This search goes through 16 crystals of space group P3m1 that contain nitrogen to find one with a band gap of 1.683 eV, within 0.200 eV. Candidates are calculated one by one with GLLB-SC, using GPAW 26.7.0. The crystal structures were relaxed beforehand with a different method, PBEsol.

Below, the candidates are listed together with their mean atomic mass, which is known beforehand.

```
candidate	mean atomic mass (u)
Y3Sc2GaN6	42.53
Al2Ga3InN6	38.50
Al2GaN3	27.62
ScInN2	46.95
Ga8AsN7	45.67
Sc2InN3	41.13
ZnSiN2	30.37
ScAl2N3	23.49
AlIn3N4	53.43
Al4GaInN6	31.38
Al5GaN6	24.06
BeCdNCl	42.72
YGaN2	46.66
Al5In3N8	36.96
YScGaN3	40.93
ScAl2GaN4	28.08
```

Earlier results for crystals of space group P3m1 that contain nitrogen show that those with a higher mean atomic mass mostly have a smaller band gap. This rule guides the choice of the next candidate.

We start with ScAl2N3, which gives 5.429 eV. This is too high, so the next candidate should have a higher mean atomic mass. We take Ga8AsN7, whose mean atomic mass is 45.67 u. It gives 1.223 eV. From the last two results, a straight line points to a mean atomic mass near 43.24 u. BeCdNCl is nearest among those left, with 42.72 u, and gives 1.606 eV. This crystal meets the target of 1.683 eV within the tolerance. The search ends here, after three runs.